Searching among crystals of the Cu3Au type for a chosen Debye temperature

Among 11 crystals of the Cu3Au type, we look for one whose Debye temperature is 238.0 K, to within 10.0 K. Each candidate is calculated separately with r2SCAN, using the unnamed plane-wave code.

The following table gives the mean nearest-neighbour distance for each candidate, as obtained in earlier calculations.

\begin{tabular}{lr}
\hline
candidate & mean nearest-neighbour distance (Å) \\
\hline
LiIn3 & 3.1899 \\
ZnPt3 & 2.7546 \\
PdPt3 & 2.7776 \\
Ac3La & 3.9592 \\
NbZn3 & 2.7584 \\
AgMo3 & 2.8105 \\
CuAg3 & 2.8217 \\
Sc3Tl & 3.1985 \\
VRu3 & 2.6694 \\
ThSc3 & 3.3495 \\
ZrAl3 & 2.8884 \\
\hline
\end{tabular}

In earlier results for crystals of the Cu3Au type, crystals whose mean nearest-neighbour distance is larger mostly have a Debye temperature that is lower. This gives us a reasonable order in which to try the candidates.

We begin with VRu3, which gives 510.4 K. Since the value is too high, the next candidate should have a larger mean nearest-neighbour distance. We take Sc3Tl, with 3.1985 Å, which gives 246.7 K. The result lies within the tolerance, which makes this the crystal sought. No further candidates need to be checked.